The question is which biaxial strain in its plane brings the ionisation energy of CoCl2 (single layer) to 6.42 eV within 0.01 eV. It is answered by runs with PBE in the unnamed plane-wave code. Results can be obtained at 0, +1.2, +2.4 and +3.6 % only.

At 0 %, the first calculation gives 6.31 eV. At the extreme setting of the first run, the value is too low. This leaves settings on one side only. The search moves to +2.4 %. It gives 6.43 eV. This lies within the tolerance. The search ends after two runs. Interpolation between the runs puts exactly 6.42 eV at about +2.20 %.